At which biaxial strain in the (10-10) plane does the density of Al2SbAs (R3m) reach 3.956 g/cm³, within 0.006 g/cm³? Calculations with PBEsol in VASP 6.6.1 answer this. The available settings are 0, +0.8, +1.6 and +2.4 %, and no other values can be run.

A first run is made at 0 %, and it gives 3.995 g/cm³. The value so far is too high. Since stretching a crystal usually lowers its density, the next setting to try is +1.6 %, which gives 3.912 g/cm³. The linear estimate from the last two runs is about +0.75 %. The closest setting we can use is +0.8 %, and there the result is 3.954 g/cm³. This is within the tolerance of the target, so the search ends here.

The runs described so far are summarised in the following table, in the order they were made.

```
strain (%),density (g/cm³)
0,3.995
1.6,3.912
0.8,3.954
```